The question is which of 12 crystals that contain indium has a bulk modulus of 55.9 GPa, within 8.0 GPa. The bulk modulus is calculated with r2SCAN in the unnamed code, for one candidate at a time.

Earlier calculations give the mean nearest-neighbour distance for every candidate. They are listed below.

```
candidate,mean nearest-neighbour distance (Å)
Al2InBiAs2 (P3m1),2.57
AlGaIn4Sb6 (P3m1),2.76
K2InAgCl6 (Fm-3m),2.76
Al2InN3 (P-3m1),2.10
AlIn3N4 (P3m1),2.05
In2SiGeO7 (Cm),1.75
GaIn5N6 (P31m),2.07
YInO3 (R32),2.18
Ga2InN3 (Imm2),1.98
LiIn3 (Cu3Au type),3.19
ScInN2 (R-3m),2.27
Al3InN4 (Pm-3m),2.12
```

The choice is guided by earlier results. For crystals that contain indium, those with a larger mean nearest-neighbour distance mostly show a lower bulk modulus.

The first candidate is In2SiGeO7. Its bulk modulus comes out as 149.7 GPa. This is too high. So the next candidate should have a larger mean nearest-neighbour distance. It is YInO3, with a mean nearest-neighbour distance of 2.18 Å. It gives 161.4 GPa. For YInO3, the value moved away from the target, against the rule. The mean nearest-neighbour distance alone does not decide the result. The search continues. To bring the value down toward the target, we take AlGaIn4Sb6, with a larger mean nearest-neighbour distance of 2.76 Å. Its result is 46.1 GPa. The value is too low. So the search moves to a smaller mean nearest-neighbour distance. The next candidate is Al2InBiAs2 (2.57 Å), which gives 54.9 GPa. This crystal fits. Four runs were made in all.